Finding the biaxial strain in the (0001) plane that gives Ga3AlAs4 (P3m1) a chosen mean nearest-neighbour distance

We ask at which biaxial strain in the (0001) plane the mean nearest-neighbour distance of Ga3AlAs4 (P3m1) reaches 2.473 Å, within 0.001 Å, and answer with PBEsol calculations in GPAW. Here the calculation accepts only a few settings, namely 0, +0.5, +1 and +1.5 %.

Our first setting is 0 %. It gives 2.460 Å.

The last value is too low, and stretching a crystal usually moves its atoms apart. So we step to +1 %, where the calculation returns 2.473 Å.

This result meets the target within the tolerance, and the search ends.